**Selecting one of the crystals that contain arsenic by its band gap**

The question is which of 11 crystals that contain arsenic has a band gap of 1.19 eV, within 0.06 eV. The band gap was calculated for one candidate at a time, with revPBE+D3(BJ) in GPAW. Before these calculations, the structures were relaxed with a different method, PBE. The mean atomic mass of each candidate is already known and is listed below.

```
candidate       structure  mean atomic mass (u)
Al2Sb2AsP3           Amm2                 58.17
Ga2SbAs               R3m                 84.03
Ga2AsN                R3m                 57.09
GaInAsP               R3m                 72.61
AlGa4Sb2As2P           Cm                 73.02
Al2Ga2AsP3           Amm2                 45.16
GaIn2As2P           I-4m2                 80.03
Ga2SbAs              Ima2                 84.03
AlAs          zinc blende                 50.95
Al2B2AsP3            Amm2                 30.43
Ga4AsP3              Amm2                 55.84
```

For crystals that contain arsenic, previous results indicate that the mean atomic mass and the band gap tend to move in opposite directions: where the mean atomic mass is higher, the band gap is mostly smaller. This informs the order of candidates.

1. The first candidate is Ga2SbAs (Ima2), with a calculated band gap of 0.00 eV.
2. Since the result is below the target, I chose a crystal with a lower mean atomic mass, namely AlAs (50.95 u), which gave 1.55 eV.
3. Draw a straight line through the last two points. It reaches the target at a mean atomic mass of roughly 58.63 u. Al2Sb2AsP3, at 58.17 u, is the closest match left. It gives 0.00 eV.
4. A linear estimate from the last two points places the target near a mean atomic mass of 52.63 u. The closest remaining candidate is Ga4AsP3, at 55.84 u, which yielded 1.23 eV.

That matches the target of 1.19 eV, so this crystal is the one looked for.